Task: find the pressure at which the band gap of SnO (Pmn2_1) reaches 1.60 eV, within 0.01 eV. Calculations with SCAN in GPAW answer this. All structures had been relaxed with rVV10 before these calculations. The available settings are limited to 0, 1, 2 and 3 GPa. No other values can be run.

Starting at 0 GPa gives 1.72 eV. The first run already used a setting at the end of the range, and its value came out too high. That leaves only the settings on one side of it, so the next run uses 1 GPa. It gives 1.60 eV. The target is met within the tolerance, which ends the search.